Among 14 crystals of space group Imm2, we look for a volume per atom of 14.68 Å³ within 0.70 Å³, running PET-MAD-S 1.6 calculations in UPET for one candidate at a time.

We already know the mean atomic mass of all candidates, as the following table shows.

```
candidate,mean atomic mass (u)
SnPb4Te4Se,153.69
AlGaTeS2,57.69
In5SbAs2P2,90.77
Ga6In2BiAs6P,83.59
Zn3Hg2SeS4,80.45
ZnCdCuTe3,104.02
YAlGaN3,37.94
GaIn2As3,87.35
K2TaNbO6,44.80
Cu2GeSe3,72.77
SrCaSn2Se6,83.89
NbVP2,51.45
Ta2NbWO8,63.89
Si5Ge2Sn2C,53.51
```

For crystals of space group Imm2, earlier results show that the volume per atom mostly rises with the mean atomic mass, with a higher mean atomic mass giving a larger volume per atom. This steers the search. The search begins with AlGaTeS2. Its volume per atom is 25.84 Å³. Too high. We therefore turn to K2TaNbO6, whose mean atomic mass is lower at 44.80 u, and obtain 12.94 Å³. By linear estimate from the last two results, the target lies near a mean atomic mass of 46.54 u. The closest remaining candidate, NbVP2 at 51.45 u, gives 14.65 Å³. With this result the crystal matches 14.68 Å³, and the search stops after three runs.